Calculations with rSCAN in Quantum ESPRESSO were made, one candidate at a time, to find which of 12 crystals that contain platinum reached a band gap of 0.53 eV, within 0.05 eV. The crystal structures had been relaxed with r2SCAN before these calculations were made.

The table below gives the mean atomic mass of every candidate, which was known beforehand.

| candidate | structure | mean atomic mass (u) |
|---|---|---|
| K2PtC2 | P-3m1 | 59 |
| Cs2PtC2 | P-3m1 | 97 |
| Rb2PtI6 | Fm-3m | 125 |
| Rb2PtC2 | P-3m1 | 78 |
| TaPtIrW | Pmm2 | 188 |
| Cs2PtF6 | P-3m1 | 64 |
| Al2Pt | I4/mmm | 83 |
| PtIrRuW | Pmm2 | 168 |
| PtS | P4_2/mmc | 114 |
| PtIrWMo | Pmm2 | 167 |
| NbPtIrW | Pmm2 | 166 |
| PtS | wurtzite | 114 |

In selecting candidates, I relied on the trend found earlier for crystals that contain platinum: those with a higher mean atomic mass mostly showed a smaller band gap.

The first candidate was Cs2PtF6, whose band gap came out as 3.16 eV. The result was too high. A candidate with a higher mean atomic mass was therefore chosen, TaPtIrW at 188 u, and it gave 0.00 eV. The last two results, joined by a straight line, pointed to a mean atomic mass of about 167 u. The nearest remaining candidate, PtIrWMo with 167 u, gave 0.00 eV. The value fell short of the target, and Rb2PtI6, whose mean atomic mass of 125 u was lower, was calculated next. It gave 0.68 eV. Since the result was too high, the next candidate was chosen with a higher mean atomic mass. This was NbPtIrW (166 u), which gave 0.00 eV. The closest value obtained was 0.68 eV, for Rb2PtI6. The results up to that point, read together with the rule used to choose candidates, indicated that the wanted crystal would have a mean atomic mass between 125 u and 166 u. Because no remaining candidate had a mean atomic mass within that range, the search was concluded after five runs without a match.